The mean nearest-neighbour distance of VW (I4_1/amd) depends on the biaxial strain in the (001) plane, and the task is to find the setting at which it equals 2.6335 Å within 0.0020 Å. All calculations use PET-MAD-S 1.6 in UPET. Only the settings -4.5, -3, -1.5 and 0 % are available for the runs.

At 0 %, the first run gives a value of 2.6801 Å. So far the value is too high. Since stretching a crystal usually moves its atoms apart, the next setting should lie on the side that corrects this, and -3 % was chosen. It gave 2.6504 Å.

By a linear estimate from the two most recent runs, the target lies at about -4.7 %. The calculation at the nearest available setting, -4.5 %, gives 2.6344 Å. This result lies close enough to the target, so no further runs are needed.